This example shows how to search for the biaxial strain in the (0001) plane that brings the volume per atom of Sc2AlInO6 (R3) to 10.747 Å³, within 0.020 Å³. Each run is a PBEsol calculation in VASP 6.6.1. You cannot pick any setting you like, though. A run can be carried out at -2, -1, 0, +1 and +2 % only.

At 0 %, the first run comes out at 10.982 Å³. At the moment the value is too high. It helps to recall that stretching a crystal usually gives it more volume. Following this, we choose -1 %, and the result is 10.862 Å³. Fitting a straight line to the last two runs puts the target at about -2.0 %. Running at the nearest available setting, -2 %, we obtain 10.744 Å³. That is close enough to the target of 10.747 Å³, and we can stop.